For ZrSnS4 (P2/m), the pressure is varied until the density lies within 0.01 g/cm³ of 4.20 g/cm³. The density at each setting is calculated with PET-MAD-S 1.6+D3(BJ) in UPET 0.3.1. Runs are available only at 0, 0.5, 1, 1.5 and 2 GPa.

A first calculation at 0 GPa yields 4.07 g/cm³. The result so far is too low. Since pressure raises the density, the next run uses 1 GPa, which gives 4.20 g/cm³. The result matches the target of 4.20 g/cm³ within the tolerance, so the search stops after two runs.